**Sheets that contain tellurium: search for a given ionisation energy**

The question was which of 15 sheets that contain tellurium has an ionisation energy of 5.59 eV, within 0.09 eV. We calculated the ionisation energy for one candidate at a time with r2SCAN+D3(BJ) in GPAW 26.7.0.

The table below lists the band gap of each candidate, taken from earlier calculations.

```
candidate                       form  band gap (eV)
Sb2Te2Se                    2 layers           0.60
WTeSe                       4 layers           0.85
BiSbTeSe2                   2 layers           0.92
Bi3SbTe6                single layer           1.14
Bi2Te3                  single layer           1.29
BiSb3Te6                single layer           0.99
Sb4Te5Se                single layer           0.77
Ga2In4TeSe5             single layer           1.52
Bi2Te2S         parallel, Te over Te           1.06
CdMoTeO6                    2 layers           3.39
WMoTeSe3                    2 layers           1.05
AlTe                    single layer           2.17
Bi2TeSe2     turned 180°, Se over Se           1.29
Al2GaTe3                    2 layers           1.89
GaTeCl                      2 layers           2.65
```

Among sheets that contain tellurium, a larger band gap had mostly gone with a higher ionisation energy in earlier results, and we chose candidates accordingly.

The first candidate was Ga2In4TeSe5, and its ionisation energy came out as 5.75 eV. Too high. The next candidate, Bi2Te3, had a smaller band gap of 1.29 eV and came out at 5.61 eV. So this was the crystal in question, found after two runs.